# Search among crystals of space group P2/m that contain nitrogen for a target band gap

The search concerns 15 crystals of space group P2/m that contain nitrogen, of which one with a band gap of 1.415 eV (within 0.060 eV) is wanted. Each band gap is calculated separately with LDA in FLEUR MaX-R8.1. The crystal structures had been relaxed beforehand with PBEsol. Known values of the mean atomic mass are given for all candidates in the following table.

```
candidate  mean atomic mass (u)
ZrTi2NbN4                  42.0
Hf5TaN6                    96.5
ZrHf2N2                    95.2
ScAl2InN4                  33.7
YSc2AlN4                   32.7
Sc2AlGaN4                  30.3
HfV7N8                     40.4
ZrHf5N6                    89.0
HfTi2NbN4                  52.9
La4N3F3                    65.5
Y2AlGaN4                   41.3
Sc3AlInN5                  34.7
Y2AlInN4                   47.0
GaAlN2                     31.2
Zr7HfN8                    58.1
```

Earlier results for crystals of space group P2/m that contain nitrogen indicate that a higher mean atomic mass mostly comes with a smaller band gap, and the candidates are chosen with this in mind.

The search starts with HfTi2NbN4, giving 0.000 eV. The result falls short of the target, and a candidate with a lower mean atomic mass is therefore chosen, namely GaAlN2 (31.2 u). It yields 1.569 eV. With a straight line through the last two results, the target is placed at a mean atomic mass of about 33.3 u. Of the candidates left, ScAl2InN4 is nearest, at 33.7 u, and the result is 1.781 eV. With ScAl2InN4, the search moves away from the target despite the rule of thumb, indicating that the mean atomic mass is not all that counts. Further candidates are considered. As the value is too high, Y2AlInN4 is calculated next, its mean atomic mass being higher at 47.0 u. The result is 1.429 eV. With this result, the search is concluded. This crystal meets the target.